The aim is to find the strain along [11-20] under uniaxial stress at which CdPbSeS (P3m1) has a volume per atom of 24.980 Å³, within 0.008 Å³. Each run is an r2SCAN calculation in VASP. Runs are possible at -1, -0.5, 0, +0.5 and +1 % only.

Run 1, at −1 %: 24.934 Å³.

The search moves to 0 %, because the value is too low and stretching a crystal usually gives it more volume. At 0 % the result is 25.021 Å³.

A straight line through the last two runs reaches the target at about −0.47 %. The nearest available setting is −0.5 %, which gives 24.978 Å³.

This is within the tolerance, and the search ends after three runs.